**Tuning the Poisson's ratio of BP (wurtzite) through the biaxial strain in the (11-20) plane**

The aim here is to find the biaxial strain in the (11-20) plane at which BP (wurtzite) has a Poisson's ratio of 0.166, to within 0.002, using PBEsol in Quantum ESPRESSO 7.5. Runs can be carried out at -3.6, -2.4, -1.2 and 0 % but not in between or beyond these settings.

The search begins at 0 %, with a result of 0.135. With the first run already at an end of the range and its value too low, there was just one direction left to go. Moving that way to −2.4 % gave 0.165. This meets the tolerance, and the search ends here, having taken two runs in total.